**Zn2SeS (P3m1): mean nearest-neighbour distance against biaxial strain in the (0001) plane**

Task: find the biaxial strain in the (0001) plane at which the mean nearest-neighbour distance of Zn2SeS (P3m1) reaches 2.383 Å, within 0.001 Å. Calculations with PBE+D3(BJ) in SIESTA 5.4.2. Runs are available only at -0.5, 0, +0.5 and +1 %.

At 0 %: 2.378 Å. The result is too low, and stretching a crystal usually moves its atoms apart. That points to +1 %, which was run next and gives 2.388 Å.

A line through the last two results gives about +0.50 %. Nearest setting is +0.5 %, result 2.383 Å. This is within the tolerance around the target of 2.383 Å, so the search ends here after three runs.